Among 9 crystals that contain zirconium, we look for one that reaches an effective hole mass of 0.81 mₑ, within 0.02 mₑ, calculating each candidate with PBE+D3(BJ) in GPAW.

We know the minimum direct gap of each candidate from earlier calculations, and the table shows these values.

```
candidate,minimum direct gap (eV)
ZrSnS4 (P3m1),1.52
ZrHfSn2S8 (P3m1),1.58
ZrTiI8 (P2),1.12
Zr3SeS5 (P3m1),1.00
ZrHf2TiS8 (C2/m),0.35
ZrBrN (Pmmn),1.81
ZrHfSeS5 (Pm),0.92
Zr2SeS3 (P3m1),1.01
ZrHf3SeS7 (Cm),0.68
```

Earlier results for crystals that contain zirconium guide the search. In these crystals, the effective hole mass is mostly larger when the minimum direct gap is larger.

Starting with ZrHf2TiS8, we find an effective hole mass of 0.58 mₑ. The result lies below the target. We therefore turn to ZrHfSeS5, whose minimum direct gap of 0.92 eV is larger, and obtain 0.62 mₑ. A larger minimum direct gap should raise the value, so we try ZrTiI8 (1.12 eV) and find 0.56 mₑ. With ZrTiI8, the result departs from the target despite the rule of thumb, so the minimum direct gap alone does not settle it. A larger minimum direct gap should raise the value, so we try ZrHfSn2S8 (1.58 eV) and find 0.82 mₑ. This value meets the target of 0.81 mₑ, so the search has found its crystal.